At which share of Ge replaced by Si does ZnGeN2 (Pna2_1) have a band gap of 2.664 eV? Tolerance 0.090 eV. Runs use LDA in Quantum ESPRESSO. We can compute at 0, 25, 50, 75 and 100 % and at no other settings.

At 25 % the value is 2.458 eV. Value too low so far. Direction unknown, so tried 0 %. Got 2.043 eV. Wrong way. Tried the other side, at 50 %: 2.903 eV. Target 2.664 eV sits between 25 % and 50 %. No available setting in between. Neither result is within the tolerance. Closest: 25 %, 2.458 eV. Straight-line estimate for the target: about 37 %.